# Ga2AsP (P-4m2): mean nearest-neighbour distance against biaxial strain in the (001) plane

Which biaxial strain in the (001) plane brings the mean nearest-neighbour distance of Ga2AsP (P-4m2) to 2.425 Å? We accept results within 0.001 Å. Each run is done with GPAW 26.7.0 at the PBE level. Runs are only possible at -3, -2, -1 and 0 %.

At 0 %, the first calculation gives 2.435 Å. The last result is too high. The relevant physics is that stretching a crystal usually moves its atoms apart. -1 % lies on the side this suggests. Its result is 2.425 Å. That is within the tolerance of the target. The search ends here.